Our question is which of 14 crystals of space group P-62m has a maximum zone-centre phonon frequency without LO shift equal to 255.48 cm⁻¹, within a tolerance of 10.00 cm⁻¹. We answer it by calculating one candidate at a time, with PBEsol in VASP 6.6.1.

The table below lists the bulk modulus of each candidate, as known from earlier calculations.

| candidate | bulk modulus (GPa) |
|---|---|
| SrSb | 35.26 |
| CaCuP | 84.54 |
| TiNbSi | 180.72 |
| SrAs | 43.65 |
| Zr3Al3Cu2Pd | 137.52 |
| Mg10CdPb | 40.13 |
| ThCs2F6 | 45.20 |
| Zr3Al3Cu2Rh | 140.41 |
| Mg2Ge | 56.24 |
| Zr3Al3NiCu2 | 136.55 |
| Ru2Si | 272.22 |
| TiTaSi | 191.31 |
| SrP | 48.79 |
| HfTiSi | 154.21 |

Within crystals of space group P-62m, earlier results show that the maximum zone-centre phonon frequency without LO shift is mostly higher when the bulk modulus is higher. This observation guides the choice that follows.

1. To begin with, we calculate CaCuP and find a maximum zone-centre phonon frequency without LO shift of 323.64 cm⁻¹.
2. Because this is too high, the next run is for Mg10CdPb, a crystal with a lower bulk modulus (40.13 GPa). It yields 249.60 cm⁻¹.

This crystal therefore meets the target of 255.48 cm⁻¹, and the search is complete. It took two runs.